**Target ionisation energy: a search through films that contain hydrogen**

This search covers 9 films that contain hydrogen. It looks for an ionisation energy of 7.762 eV, within 0.100 eV. Each run is an HSE06 calculation in VASP for a single candidate. The crystal structures had been relaxed with PBEsol before these calculations. Known values of the band gap from earlier calculations are listed for all candidates.

```
candidate       crystal structure                             film  band gap (eV)
AlH3(11-20)                  R-3c                            6.6 Å           3.36
LiAlH4(110)                 P-43m                           11.3 Å           4.97
Mg3HF5(110)                     –           10 Å, H at the surface           4.90
SrCaH4(010)                     –           14 Å, H at the surface           3.50
CaH2(110)                fluorite                            5.7 Å           2.48
Si3H(111)                       –  9 Å, H-capped, H at the surface           1.79
MgH2(100)                  rutile                           15.6 Å           4.33
Rb2CaH3F(001)                   –           15 Å, F at the surface           3.72
Rb2CaH3Cl(001)                  –          15 Å, Cl at the surface           4.77
```

The choice of candidates relies on earlier results for films that contain hydrogen. There, the ionisation energy mostly rises with the band gap. Those with a larger band gap mostly have a higher ionisation energy. SrCaH4(010) is calculated first. It gives 4.502 eV. The value lies below the target. So the next candidate should have a larger band gap. LiAlH4(110) is chosen, at 4.97 eV. Its result is 7.917 eV. A straight line through the last two results puts the target at a band gap of about 4.90 eV. Among those left, Mg3HF5(110) comes nearest, at 4.90 eV. It gives 6.644 eV. Outcome: no crystal found. Range expected for the band gap: 4.90 eV to 4.97 eV. This range follows from the results so far and the search rule. No untried candidate lies within it. Closest result: 7.917 eV, obtained for LiAlH4(110). Runs made in total: three runs.